### Finding the biaxial strain in the (001) plane that gives Mn2Al3Co (P4/mmm) the wanted net spin moment per atom

Goal: find the biaxial strain in the (001) plane at which the net spin moment per atom of Mn2Al3Co (P4/mmm) is 0.756 μB, give or take 0.002 μB. The calculations are done with PBEsol in VASP. The available settings are -3, -1.5, 0, +1.5 and +3 %, and no others can be run.

Our first run is at 0 %, with a result of 0.751 μB. That is too low, and from one run we cannot tell which way to go, so the second run is at +3 %. It gives 0.596 μB. Wrong direction. We go to the other side instead, at -3 %, and get 0.763 μB. With -3 % and 0 % on either side of the target, -1.5 % is the natural next step. It gives 0.757 μB. This falls inside the tolerance, so the search is finished.